The question is this. At which pressure does the volume per atom of Ca2Zn3O5 (Immm) reach 11.1 Å³, within 0.1 Å³? We answer it with calculations using PBEsol in SIESTA. Only a fixed set of settings can be run: 0, 4, 8 and 16 GPa.

Our first run is at 0 GPa. It yields 11.8 Å³. Here the result is too high. Since pressure lowers the volume per atom, we can tell where to look rather than guess. The next run uses 4 GPa, and it yields 11.4 Å³.

Drawing a straight line through the last two results, we expect the target near 7.0 GPa. We run at 8 GPa, the closest setting available, and obtain 11.1 Å³. We are now within the tolerance, and the search is complete.